Which of the 10 crystals that contain barium has a density of states near the Fermi level of 0.43 states/eV per atom, to within 0.01 states/eV per atom? Calculations with PBEsol in GPAW answer this, taking one candidate at a time.

Earlier calculations give the following values of mean nearest-neighbour distance for the candidates.

| candidate | mean nearest-neighbour distance (Å) |
|---|---|
| Ba3Al2Sn2 (Immm) | 3.06 |
| BaCaGa2Bi2 (P2/m) | 2.88 |
| Ba2WMoO6 (Fm-3m) | 2.16 |
| BaVSO2 (Pmm2) | 2.13 |
| Ba2Hf2P3F3 (P-6m2) | 2.53 |
| BaGe2 (CdI2 type) | 2.83 |
| BaSn2P2 (I4/mmm) | 2.89 |
| BaInPt (P-6m2) | 2.97 |
| Ba3Al2Si2 (Immm) | 2.94 |
| Ba2TaBiO6 (P4/mmm) | 2.25 |

The choice is guided by earlier results for crystals that contain barium, in which a larger mean nearest-neighbour distance was mostly accompanied by a higher density of states near the Fermi level.

Ba3Al2Si2 is calculated first. Its density of states near the Fermi level is 0.53 states/eV per atom. Too high. Next: BaCaGa2Bi2, with a smaller mean nearest-neighbour distance (2.88 Å). Result: 0.36 states/eV per atom. A straight line through the last two results puts the target at a mean nearest-neighbour distance of about 2.90 Å. Of the crystals left, BaSn2P2 comes nearest, with 2.89 Å, and gives 0.43 states/eV per atom. The tolerance is met, and this crystal is the one looked for. The search took three runs.